**Tuning the volume per atom of AlGa3In2As6 (C2) by share of As replaced by P**

The aim is to find the share of As replaced by P at which AlGa3In2As6 (C2) has a volume per atom of 24.2 Å³, within 0.1 Å³. Method: PET-MAD-S 1.6+D3(BJ) in UPET. Runs are possible only at the following settings: 0, 16.7, 50, 83.3 and 100 %.

A run at 50 % yields 22.9 Å³. That is too low, and one run does not show which way to go. A second run at 100 % gives 21.7 Å³.

Moving the other way, to 0 %, gives 24.2 Å³, after the last step led away from the target. Close enough to the target. Search finished after three runs.